**Searching crystals of space group P3m1 that contain oxygen for a target volume per atom**

We screen 10 crystals of space group P3m1 that contain oxygen for a volume per atom of 14.116 Å³, with a tolerance of 0.100 Å³. Each calculation uses PBE in VASP and treats a single candidate.

Each candidate is listed with its known mean atomic mass.

| candidate | mean atomic mass (u) |
|---|---|
| ZnCoO2 | 39.1 |
| LaScO3 | 46.4 |
| TaWCO | 98.2 |
| BaSr2Ti3O9 | 40.0 |
| SrPbO3 | 68.6 |
| MgZn2O3 | 33.8 |
| La2YAlO6 | 49.0 |
| MgZn7O8 | 38.1 |
| Zn5GeO6 | 41.3 |
| Rb2Al2BiSbO7 | 51.4 |

In earlier results for crystals of space group P3m1 that contain oxygen, a higher mean atomic mass usually accompanies a larger volume per atom. Candidates are chosen with this in mind.

Our first candidate, MgZn7O8, yields 12.378 Å³.

Since the value is below the target, we try Rb2Al2BiSbO7, with a higher mean atomic mass of 51.4 u. This gives 19.268 Å³.

We draw a straight line through the last two results. It places the target near a mean atomic mass of 41.5 u. The nearest remaining candidate, Zn5GeO6 at 41.3 u, gives 13.047 Å³.

The result is too low. We therefore pick a crystal with a higher mean atomic mass: La2YAlO6, at 49.0 u. It gives 14.074 Å³.

The target, 14.116 Å³, is thus met by this crystal. In total the search took four runs.